Here we search for one setting. What biaxial strain in the (11-20) plane brings the volume per atom of WMoN2 (P-3m1) to 9.736 Å³? We accept any result within 0.020 Å³. The runs use Quantum ESPRESSO with PBEsol. The answer must come from the settings we can actually run. Those are -2, -1, 0, +1 and +2 %, and only those.

We begin with a run at 0 %. It returns 9.859 Å³. Physics tells us that stretching a crystal usually gives it more volume. The value is too high, so we step to -1 %. The result is 9.739 Å³. That meets the tolerance. No further runs are needed.